For SnSiO4 (I4_1md) I looked for the biaxial strain in the (001) plane that gives a mean nearest-neighbour distance of 1.846 Å, accepting a deviation of up to 0.001 Å. The calculations were done with rigid-ion Morse in LAMMPS. I can run the calculation at -1.2, 0, +1.2 and +2.4 % and at no other setting.

Starting point: +2.4 %, with a result of 1.835 Å. I began at one end of the available settings. The value was too low, so the only settings left to try were on one side, and I continued with +1.2 %. It gave 1.840 Å.

A straight line through the last two runs reaches the target at about -0.2 %. The nearest available setting is 0 %, which gives 1.841 Å. The direction was right, but the step was too short. The next run is at -1.2 %, with 1.846 Å. The result is within tolerance of the target, so no further runs are needed. Total: four runs.